FeSe2 (Pnnm): finding the strain along [001] under uniaxial stress that gives a target density

This study searches for the strain along [001] under uniaxial stress that brings the density of FeSe2 (Pnnm) to 7.30 g/cm³, to within 0.01 g/cm³, using LDA calculations in SIESTA. Runs can be performed at -2, -1, 0, +1 and +2 %, and at no settings in between.

We start at −1 %, where the calculation yields 7.37 g/cm³. At this point the result is too high. It is known that stretching a crystal usually lowers its density. This points the search toward +1 %, where the value is 7.30 g/cm³. Since this falls within the tolerance, the search is finished.